Which of these 12 crystals of space group P-6m2 that contain germanium comes to an elastic constant C33 of 332.8 GPa, within 9.0 GPa? Each is calculated in turn with SevenNet-0 using SevenNet 0.13.0. Earlier calculations give the formation energy of each candidate:

```
candidate    formation energy (eV/atom)
ZrCo6Si3Ge3                      -0.440
Sc2AgGeN4                        -0.611
Zr4ZnGeC2                        -0.713
Co4GePb                           0.249
Co4NiGe                          -0.013
Ru4SiGe                          -0.211
Pd4SiGe                          -0.506
Zr4AlGeC2                        -0.752
Co4GeSn                           0.007
Co4GeAs                          -0.102
Ru8SiGe3                         -0.152
Co4GeP                           -0.218
```

The choice of candidate follows a pattern seen earlier for crystals of space group P-6m2 that contain germanium. Where the formation energy is higher, the elastic constant C33 is mostly higher as well.

We begin with Zr4AlGeC2. Its elastic constant C33 comes out as 179.0 GPa.

The result is below the target. We turn to Ru4SiGe, whose formation energy is higher at -0.211 eV/atom, and obtain 314.9 GPa.

A straight line through the last two results puts the target at a formation energy of about -0.140 eV/atom. Of the remaining candidates, Ru8SiGe3 comes nearest, with -0.152 eV/atom, and it gives 337.6 GPa.

This crystal is therefore the one sought, and the search ends after three runs.